Runs with PET-MAD-S 1.6 in UPET 0.3.1 are used to determine the pressure at which KNi2Se2 (I4/mmm) has a lattice parameter a of 3.817 Å, within 0.005 Å. The settings open to calculation are limited to 0, 1.5, 3 and 4.5 GPa.

Starting at 0 GPa, the result is 3.909 Å. At this stage the result is too high. It is known that pressure usually shortens the lattice parameters, so the search moved to 1.5 GPa, which gave 3.870 Å. On a linear estimate from the two latest runs, the target lies near 3.5 GPa. The nearest setting is 3 GPa, giving 3.838 Å. A straight line through the last two runs reaches the target at about 4.0 GPa. The nearest available setting is 4.5 GPa, which gives 3.816 Å. That is close enough to the target of 3.817 Å, and the search stops after four runs.

For reference, the runs are summarised here in the sequence in which they were made.

| pressure (GPa) | a (Å) |
|---|---|
| 0 | 3.909 |
| 1.5 | 3.870 |
| 3 | 3.838 |
| 4.5 | 3.816 |